This search covers 8 crystals that contain aluminium. We seek an effective hole mass of 0.245 mₑ within 0.020 mₑ. Each candidate is calculated in turn with revPBE+D3(BJ) in CP2K. Before these calculations, all structures had been relaxed with PBE. Earlier calculations give the minimum direct gap of each candidate:

```
candidate         minimum direct gap (eV)
Al4C3 (R-3m)                        2.219
Al2GaIn2P5 (R3m)                    1.021
AlGaIn3P5 (Cm)                      1.040
AlGa5N6 (Cm)                        2.114
Al2GaN3 (P6_3mc)                    3.055
AlGa2BAs4 (Pm)                      0.612
AlCuS2 (I-42d)                      1.585
Al5As2P3 (R3m)                      2.253
```

In earlier results for crystals that contain aluminium, a larger effective hole mass mostly comes with a larger minimum direct gap. Candidates are chosen with this in mind.

A first calculation, for Al4C3, gives 0.755 mₑ. Since the value is too high, we try Al2GaIn2P5. Its minimum direct gap of 1.021 eV is smaller. The result is 0.242 mₑ. The tolerance is met. The search is complete after two runs.